The isotropic strain at which ZrO2 (Pca2_1) attains a chosen pressure

We next determine the isotropic strain that gives ZrO2 (Pca2_1) a pressure of 19.76 GPa, within 1.00 GPa, through a series of PBE calculations in the unnamed plane-wave code. Runs are available at -2.92, -0.45, +0.3 and +0.45 % and at no other settings.

Our first calculation was done at +0.45 %. It yields -2.35 GPa. The value so far is too low. Since compressing the lattice raises the pressure, the next run moved to +0.3 %, which gave -1.59 GPa. Following a straight line through the two most recent runs, we expect the target around -3.91 %. At -2.92 %, the nearest available setting, we obtain 19.89 GPa. This is within the tolerance of the target value, so the search ends here after three runs.